The question addressed here is which share of Na replaced by Li gives Na2CrO4 (Cmcm) a band gap of 2.755 eV, to within 0.020 eV. Runs are carried out with PBEsol in ABINIT 10.8.3. The set of permitted settings is limited to 0, 25, 50, 75 and 100 %, and any run must use one of these.

A first calculation at 75 % returns 2.575 eV. Since the result falls short of the target and one run alone cannot indicate the direction, a second run at 100 % is made. This gives 2.488 eV. Fitting a straight line to the last two results puts the target at roughly 23 %. The closest setting that can be used is 25 %, and it gives 2.748 eV. With this the target of 2.755 eV is met to within tolerance, and no further runs are needed.